This protocol describes a search for the share of Ta replaced by Nb at which the lattice parameter b of TaNO (C2/m) equals 3.867 Å within 0.001 Å. All runs use PBEsol in VASP 6.6.1. Keep in mind that calculations are possible at 0, 25, 75 and 100 % and at no other settings.

The first run, at 75 %, gives 3.853 Å.

The value is below the target. A single run does not show the direction, so we try 0 % next and obtain 3.866 Å. Since this value is within the tolerance, we stop here, after two runs.